# On the Fermi velocity of crystals that contain lithium and the search for a target value

We search 10 crystals that contain lithium for a Fermi velocity of 3.761 ×10⁵ m/s, allowing a tolerance of 0.400 ×10⁵ m/s. Each candidate is treated individually with FLEUR at the revPBE level. Structural relaxation preceded the present calculations and was carried out with PBEsol. The mean atomic mass of each candidate, already known, is listed below.

| candidate | structure | mean atomic mass (u) |
|---|---|---|
| LiZn | CsCl type | 36 |
| NaLiO2 | P4/mmm | 15 |
| LiHg3 | Cu3Au type | 152 |
| LiTiTe2 | P-3m1 | 78 |
| LiNiO2 | R-3m | 24 |
| LiTiS2 | P-3m1 | 30 |
| LiTiSe2 | P-3m1 | 53 |
| LiAu3 | Cu3Au type | 149 |
| LiLuCu2 | Heusler | 77 |
| LiVO2 | R-3m | 22 |

Among crystals that contain lithium, previous calculations indicate that a higher mean atomic mass generally accompanies a higher Fermi velocity, and the selection is made accordingly.

Calculation of the Fermi velocity of LiVO2, the first candidate, gives 2.865 ×10⁵ m/s.

This result is too low, so a crystal with a higher mean atomic mass is chosen next: LiZn, with a mean atomic mass of 36 u. It gives 10.542 ×10⁵ m/s.

A straight line through the last two results places the target at a mean atomic mass of about 24 u. Among the remaining candidates, LiNiO2 (24 u) comes closest and gives 1.615 ×10⁵ m/s.

From a straight line through the last two results, a mean atomic mass of about 27 u is expected to meet the target. The remaining candidate nearest to this is LiTiS2, at 30 u, giving 3.816 ×10⁵ m/s.

Accordingly, this is the crystal in question, and the search ends here.